At which biaxial strain in the (001) plane does the volume per atom of ZnCd4Te5 (Cm) come to 32.41 Å³, within 0.02 Å³? We answer this with calculations using PBEsol in VASP 6.6.1. We restrict the calculations to the settings -1.5, -1, -0.5 and 0 %, since the setup admits no others.

We begin with a run at -0.5 %. It gives 32.72 Å³. The current value is too high. Since stretching a crystal usually gives it more volume, the search moves to -1.5 %, which gives 32.42 Å³. This lies within the tolerance, and the search ends after two runs.